We searched for the share of As replaced by Sn that gave Ga5InAs6 (Pm) a lattice parameter a of 7.20 Å, within 0.01 Å. The calculations used MACE-MPA-0 in MACE. The available settings were 0, 4.17, 8.33 and 16.67 %. No others could be used.

The search began at 16.67 %, which gave 7.28 Å. The first run had used the setting at one end of the range. Its result was too high. Only settings on one side were left. The next was 4.17 %. It gave 7.18 Å.

We drew a straight line through the last two results. It hit the target near 6.7 %. We ran the closest setting, 8.33 %, and got 7.20 Å. This lay within the tolerance of the target, so we stopped.